Among 10 crystals that contain nitrogen, which reaches a transverse speed of sound of 5.63 km/s to within 0.08 km/s? UPET calculations with PET-OMat-S, one candidate at a time, will tell.

For all candidates, the mean atomic mass is known in advance:

<table>
<tr><th>candidate</th><th>structure</th><th>mean atomic mass (u)</th></tr>
<tr><td>Ca2Mn2N</td><td>P4/mmm</td><td>41</td></tr>
<tr><td>ZrHf5N8</td><td>R-3m</td><td>78</td></tr>
<tr><td>Al3PN2</td><td>Cmc2_1</td><td>23</td></tr>
<tr><td>In5As4N</td><td>I-4m2</td><td>89</td></tr>
<tr><td>Mg4MoN4</td><td>P-43m</td><td>28</td></tr>
<tr><td>Ta2V3CN4</td><td>Amm2</td><td>58</td></tr>
<tr><td>ZrHf2Cr3N6</td><td>Amm2</td><td>57</td></tr>
<tr><td>ZrCrN2</td><td>P4/mmm</td><td>43</td></tr>
<tr><td>YScIn2N4</td><td>Fmmm</td><td>52</td></tr>
<tr><td>Zr2CrCN2</td><td>P-3m1</td><td>46</td></tr>
</table>

Guide for the choice: in earlier results for crystals that contain nitrogen, the transverse speed of sound was mostly lower where the mean atomic mass was higher. Ca2Mn2N comes first and gives 2.78 km/s. The result is below the target. We move to a lower mean atomic mass and take Al3PN2 (23 u), which gives 5.62 km/s. This is the crystal that was looked for. Total: two runs.